# Screening crystals that contain magnesium by longitudinal speed of sound

We search 13 crystals that contain magnesium for one with a longitudinal speed of sound of 4.56 km/s within 0.20 km/s, calculating the longitudinal speed of sound with PBEsol in GPAW for one candidate at a time. We list the known mean atomic mass of all candidates below.

```
candidate             mean atomic mass (u)
CsMg4P3 (P4/mmm)                     40.38
MgGeN2 (I-42d)                       31.24
Mg4GeSn (P4/mmm)                     48.09
CaMg2P2 (P-3m1)                      30.13
MgHg2Te3 (I-4m2)                    134.71
BaMg2As2 (P-3m1)                     67.16
SrMgTe2 (P4/mmm)                     91.78
Mg3CdTe3Se (Pmm2)                    80.89
MgHgPb2As4 (I-4)                    117.37
Mg2Pb (antifluorite)                 85.27
NaMg2AlSe4 (I-42m)                   51.81
K2Mg2SbP (P4mm)                      46.59
MgPbS2 (P4/mmm)                      73.91
```

For crystals that contain magnesium, earlier results link a higher mean atomic mass to a lower longitudinal speed of sound in most cases, which directs the search. The search begins with MgGeN2, which yields 7.74 km/s. To bring the value down, we select MgHgPb2As4, whose mean atomic mass of 117.37 u is higher, and obtain 3.28 km/s. A linear estimate from the last two points suggests a mean atomic mass near 92.65 u. The closest remaining candidate is SrMgTe2, at 91.78 u, giving 3.85 km/s. The last two results place the target at a mean atomic mass of about 59.90 u on a straight line. Nearest among the remaining crystals is BaMg2As2 (67.16 u), which gave 4.77 km/s. The straight line through the last two results meets the target at a mean atomic mass of about 72.78 u, so MgPbS2, with 73.91 u, comes next. It gives 4.55 km/s. With this result, the search finds the crystal that matches the target of 4.56 km/s.